## Strain along [010] under uniaxial stress and the minimum direct gap of Sn2TeS3 (C2)

mBJ calculations in VASP locate the strain along [010] under uniaxial stress that gives Sn2TeS3 (C2) a minimum direct gap of 2.045 eV, within 0.005 eV. A prior r2SCAN relaxation fixes the structures used here. The available runs cover -2.4, -1.6, -0.8 and 0 % and no settings in between.

At 0 %, the first run yields 2.145 eV.

The search opens at the extreme end of the range, and the result there is too high. That leaves settings on one side only. We run -1.6 % next and obtain 2.079 eV.

The linear estimate from the last two runs puts the target near -2.42 %. We run the closest setting, -2.4 %, and get 2.045 eV.

This meets the target: -2.4 % gives 2.045 eV, after three runs.

The runs described above appear below in chronological order.

| strain (%) | minimum direct gap (eV) |
|---|---|
| 0 | 2.145 |
| -1.6 | 2.079 |
| -2.4 | 2.045 |